Let's find the strain along [001] under uniaxial stress at which the volume per atom of GaAlN2 (P-4m2) hits 11.03 Å³, within 0.01 Å³. We use VASP with revTPSS for each run. The settings we can run are -3, -1.5, 0, +1.5 and +3 %, and those are the only ones available to us.

The first run is at 0 %, and it gives 11.01 Å³. The result is too low. It helps to recall that stretching a crystal usually gives it more volume. Following that, we try +3 %, which gives 11.11 Å³. We know the answer lies somewhere between 0 % and +3 %. So we pick +1.5 % in that range and get 11.06 Å³. The settings 0 % and +1.5 % are next to each other, and the target of 11.03 Å³ falls between their results. Neither is close enough. The better of the two is 0 %, giving 11.01 Å³. If we join the two results with a straight line, it reaches the target at about +0.6 %.